### Finding the number of layers that gives AlSe (C2/m) a chosen effective electron mass

This section describes a search: at which number of layers does the effective electron mass of AlSe (C2/m) come to 0.455 mₑ, within 0.006 mₑ? The calculations were done with rev-vdW-DF2, using VASP. For this question the available settings are 1, 2, 3 and 5 layers. Intermediate values cannot be run.

The search begins at 2 layers, with a result of 0.378 mₑ. This is too low, and one run does not tell us which way to go, so a second run is made at 3 layers. It gives 0.392 mₑ. The last step went the right way but not far enough, so we go on to 5 layers. It gives 0.458 mₑ. With this result inside the tolerance, the search is complete. It took three runs in total.